Which of 15 crystals of three elements has an effective electron mass of 0.44 mₑ, to within 0.03 mₑ, is determined by calculating one candidate after another with PBE in FLEUR. Structural relaxation was carried out with PBEsol before the calculations reported here.

Values of band gap from earlier calculations are given below for all candidates.

```
candidate                 band gap (eV)
GeSnO3 (Amm2)                     1.409
Mg2ZnO3 (Immm)                    2.909
SrCaO2 (P-6m2)                    3.126
Li3AgBr4 (Pm-3m)                  1.174
YAlO3 (cubic perovskite)          2.888
CaMg2As2 (P-3m1)                  1.214
LaYO3 (P3m1)                      4.082
Zn4S3O (Cm)                       0.805
VCoSi (half-Heusler)              0.565
Ga2InN3 (P3m1)                    0.507
ZnSiO3 (R32)                      3.285
VGaO4 (Cmmm)                      0.453
AlBiO3 (R-3c)                     2.563
ScInO3 (R3c)                      2.924
Y2Ga3N5 (Immm)                    0.366
```

For crystals of three elements, a larger band gap has been found in earlier results to go mostly with a larger effective electron mass, and the selection was guided accordingly.

The search is started with CaMg2As2, which gives 0.37 mₑ.

As the value falls short of the target, a candidate with a larger band gap is chosen, namely GeSnO3 (1.409 eV), which yields 0.36 mₑ.

The result for GeSnO3 moved away from the target, contrary to the rule of thumb, so the band gap alone does not determine the outcome. The search is continued. With the result below the target, AlBiO3 is selected next for its larger band gap of 2.563 eV. This yields 0.44 mₑ.

As this value lies within the tolerance of the target, the search among the crystals was concluded with this candidate.